**Search among crystals that contain caesium for a target band gap**

I looked for a crystal among 10 crystals that contain caesium with a band gap of 2.0 eV, within 0.1 eV, calculating the band gap for one candidate at a time with PBE+D3(BJ) in GPAW 26.7.0. I took the geometries from a prior relaxation with PBE. The mean atomic mass of each candidate is already known and is listed in the following table.

```
candidate               mean atomic mass (u)
Cs2Sn2I3Cl3 (Pmmm)                      99.0
Cs2InBiCl6 (Fm-3m)                      80.2
CsHg4As3 (P4/mmm)                      145.0
Cs2InBiBr4Cl2 (I4/mmm)                  98.0
Cs2Ba2I3Cl3 (Pmmm)                     102.8
Cs2SnI6 (Fm-3m)                        127.3
CsBiP2Se6 (P2_1)                        87.8
Cs2ZnPbBr6 (I4/m)                      101.8
CsRb3ICl3 (Pm-3m)                       77.8
Cs2SnI3Br3 (Fmm2)                      111.7
```

To choose among the candidates, I relied on earlier results for crystals that contain caesium: in these, the band gap is mostly smaller where the mean atomic mass is higher.

1. The first candidate is CsRb3ICl3, whose band gap comes out as 4.4 eV.
2. Since the result exceeds the target, the next candidate has a higher mean atomic mass. I took Cs2SnI3Br3 (111.7 u) and obtained 0.6 eV.
3. The last two results, joined by a straight line, point to a mean atomic mass of about 99.2 u. Among those left, Cs2Sn2I3Cl3 is closest, at 99.0 u. It yields 0.3 eV.
4. Against the rule of thumb, Cs2Sn2I3Cl3 moved the result away from the target. The mean atomic mass evidently does not determine the outcome alone, and the search continued. To raise the result, I turned to CsBiP2Se6, which has a lower mean atomic mass of 87.8 u. Its result is 1.9 eV.

This crystal is therefore the one I was looking for.